Aim of this series: the biaxial strain in the (001) plane giving LuS (rock salt) an electron mean free path at 300 K of 4.12 nm within 0.08 nm, found from runs with PBEsol in the unnamed code. Settings available for the runs: -0.75, 0, +0.75 and +1.5 %. Nothing in between could be run.

A first calculation at 0 % gave 4.47 nm. Since the value was too high and one run gave no direction, the next run was placed at -0.75 %. Result: 4.79 nm. Fitting a straight line to the last two runs gave about +0.82 %. The closest setting on hand, +0.75 %, was run next and gave 4.33 nm. A linear estimate placed the target at about +1.43 %. The run was made at +1.5 % instead, as the nearest possible setting, and gave 3.93 nm. Neither +0.75 % nor +1.5 % gave a result within the tolerance, although the target of 4.12 nm fell between them and no setting lay between the two. The nearest result was 3.93 nm, from +1.5 %. Interpolating linearly between them gave an estimate of about +1.14 %.

Runs, in the order made:

| strain (%) | electron mean free path at 300 K (nm) |
|---|---|
| 0 | 4.47 |
| -0.75 | 4.79 |
| 0.75 | 4.33 |
| 1.5 | 3.93 |